## Finding the biaxial strain in the (110) plane that gives AlPt3 (Cu3Au type) a wanted in-plane stress

Our aim is to tune the biaxial strain in the (110) plane until the in-plane stress of AlPt3 (Cu3Au type) equals 3.176 GPa within 0.600 GPa, with every step computed using LAK in VASP 6.6.1. The calculations, however, can only be carried out at -1.6, -0.8, +0.8 and +1.6 %, and at no other settings.

The search opens with a run at -0.8 %, and the result is -2.874 GPa. The result up to this point is too low. It is known that more stretching needs more tensile stress, so the setting has to be shifted accordingly, and with +1.6 % the calculation gives 5.336 GPa. The linear estimate based on the two most recent runs is about +0.97 %. Since +0.8 % is the nearest setting available, we calculate there and find 2.757 GPa. Since this is within the tolerance, no further runs are needed, and the search ends after three runs.